The biaxial strain in the (0001) plane at which Al4CoNi2Ru (R-3m) reaches the in-plane stress I was after

My question here is simple: what biaxial strain in the (0001) plane brings the in-plane stress of Al4CoNi2Ru (R-3m) to -5.81 GPa, give or take 0.60 GPa? To find out, I ran PBE calculations in VASP 6.6.1. Only the following settings could be computed: -1.6, -0.8, +0.8 and +1.6 %.

I began with -0.8 %, which gives -3.03 GPa. So far the value was too high. It is well established that more stretching needs more tensile stress, so the next setting to try was -1.6 %, and it gave -6.22 GPa. That result lies within the tolerance, so two runs were all it took. An interpolation between the runs suggests that exactly -5.81 GPa is reached near -1.497 %.